For MgB2 (P6/mmm), which share of Mg replaced by Ti gives an elastic constant C13 of 33 GPa, to within 4 GPa? Calculations with PBEsol, run in Quantum ESPRESSO, will tell us. The set of available settings is limited to 0, 25, 75 and 100 %.

The first run, at 75 %, gives 80 GPa. The result is above the target. To find which way to go, we make a second run at 100 %, which gives 108 GPa. From a straight line through the two most recent points, the target lies near 33 %. At 25 %, the nearest available setting, the result is 62 GPa. That moved the value the right way, though not far enough. Going further, to 0 %, gives 32 GPa. This is within the tolerance, so the search stops here.